The question was at which strain along [110] under uniaxial stress the transverse strain of GaP (zinc blende) reaches -0.199 %, to within 0.040 %. I've tried to answer it with PBE+D3 calculations in VASP. We can run at -2, -1, +1 and +2 %, but not at anything in between or beyond those.

To begin with I did a run at -1 % and got 0.221 %. Because a crystal that is stretched in one direction usually shrinks across it, a value that is too high tells you which side of the range to search. I therefore went to +2 % and got -0.446 %. Drawing a straight line through the last two results gives about +0.9 % for the target. The closest setting I could use was +1 %, and there the result was -0.222 %. That falls within the tolerance, so no further runs were needed.